### Dependence of the volume per atom of TiAlNi (Amm2) on strain along [010] under uniaxial stress

For TiAlNi (Amm2), the strain along [010] under uniaxial stress that gives a volume per atom of 13.31 Å³ within 0.01 Å³ is determined with LDA, using VASP 6.6.1. Runs are restricted to 0, +1, +2 and +3 %.

The search is started at 0 %, where 13.23 Å³ is obtained.

The value obtained so far is too low. Since stretching a crystal usually gives it more volume, +2 % was run next, and 13.38 Å³ was obtained.

A straight-line estimate through the last two points gives about +1.1 %. The nearest available setting is +1 %, and it yields 13.31 Å³.

The target of 13.31 Å³ is thereby met within the tolerance. No further runs are needed.